The biaxial strain in the (110) plane is sought at which HfN (rock salt) has a volume per atom of 11.880 Å³, to within 0.030 Å³. The volume per atom is calculated with PBE using CP2K. Calculations are available only at the following settings: -1.2, 0, +1.2 and +2.4 %.

A first calculation at 0 % gives 11.510 Å³. It is known that stretching a crystal usually gives it more volume. As the value was too low, the search moved to +2.4 %, and the result was 11.861 Å³. The result agrees with the target of 11.880 Å³ within the tolerance, so no further runs were made.